Volume per atom of Cr2F5 (C2/c) tuned by strain along [010] under uniaxial stress

Aim of this series: the strain along [010] under uniaxial stress giving Cr2F5 (C2/c) a volume per atom of 13.589 Å³ within 0.020 Å³, found from runs with PET-OMat-S in UPET. Only the settings -2.25, -1.5, -0.75 and 0 % were available for runs.

A first calculation at −2.25 % gave 13.369 Å³. So far the result was too low. It is known that stretching a crystal usually gives it more volume. On that basis −0.75 % was chosen next. It gave 13.588 Å³. The run at −0.75 % gave 13.588 Å³, which met the target of 13.589 Å³. This took two runs.